For LaTiO3 (P-3m1), we search for the pressure that gives a maximum atomic spin moment of 0.787 μB, within 0.001 μB. Each run uses PBE in GPAW. Only 0, 2.5, 5 and 10 GPa are available as settings for the runs.

We start at 0 GPa and get 0.795 μB. Our first run sits at an extreme setting, and its value comes out too high. Only settings on one side remain, so we try 5 GPa next, which gives 0.785 μB.

We take 2.5 GPa next, as the target lies between the values at 0 GPa and 5 GPa. This run gives 0.790 μB. Between 2.5 GPa and 5 GPa there is no further setting to try, and neither result falls within the tolerance of the target. The best we have is 5 GPa, which gives 0.785 μB. Interpolating linearly, 0.787 μB would lie at about 4.0 GPa.